We searched 9 crystals that contain nitrogen for one with an extinction coefficient at 193 nm of 1.902 (within 0.030). Candidates were calculated one after another with PBEsol in VASP 6.6.1. Earlier calculations had given the band gap for every candidate, as shown in the following table.

```
candidate	structure	band gap (eV)
ScB3N4	P-43m	2.78
CsMg4AsN2	P4/mmm	0.35
ZrHf2N2	R3m	0.00
ZnSiN2	Pna2_1	3.40
AlGa4In3N8	Pm	0.76
SiC2N4	Pn-3m	4.21
CsCd4AsN2	P4/mmm	0.00
ScInC3N6	Cm	1.49
GaN	zinc blende	1.73
```

For crystals that contain nitrogen, earlier results indicated that the extinction coefficient at 193 nm is mostly lower where the band gap is larger. The choice was guided by this.

1. The first candidate was GaN, and its extinction coefficient at 193 nm came out as 1.335.
2. This was too low, so a crystal with a smaller band gap came next: ZrHf2N2, whose band gap is 0.00 eV. It gave 1.887.

This crystal met 1.902, which ended the search after two runs.